At which biaxial strain in the (11-20) plane does the mean nearest-neighbour distance of CaSi2 (CdI2 type) come to 2.55 Å, within 0.01 Å? To answer this, MACE-MPA-0 calculations are run in MACE at several settings. Runs are available only at the following settings: -2.25, -1.5, -0.75 and 0 %.

The search starts at -0.75 %, where the result is 2.58 Å.

The next setting follows from the fact that stretching a crystal usually moves its atoms apart. Since the value so far is too high, the run is made at -2.25 %, and the result is 2.55 Å.

With this result inside the tolerance, the workflow stops, having used two runs in total.